Among 9 elemental crystals, which one has a Young's modulus equal to 1284.64 GPa, to within 40.00 GPa? We answer this by calculating the Young's modulus of candidates in turn, using SCC-DFTB in DFTB+. We begin with the volume per atom of each candidate, known from previous calculations and set out below.

| candidate | structure | volume per atom (Å³) |
|---|---|---|
| Si | diamond | 20.3 |
| C | P6_3/mmc | 5.6 |
| Si | P6_3/mmc | 20.4 |
| C | R-3 | 5.6 |
| C | P4_32_12 | 5.6 |
| Si | Cmcm | 22.0 |
| Si | C2/m | 21.2 |
| Si | R-3 | 18.2 |
| C | Ia-3 | 5.6 |

For elemental crystals, earlier results indicate that the Young's modulus is mostly lower where the volume per atom is larger. We let this steer the search. We begin with Si (P6_3/mmc), and its Young's modulus is found to be 153.30 GPa. Since the value is too low, we choose C (P6_3/mmc), with a smaller volume per atom of 5.6 Å³, and obtain 1256.10 GPa. C (P6_3/mmc) meets the target with 1256.10 GPa, after two runs.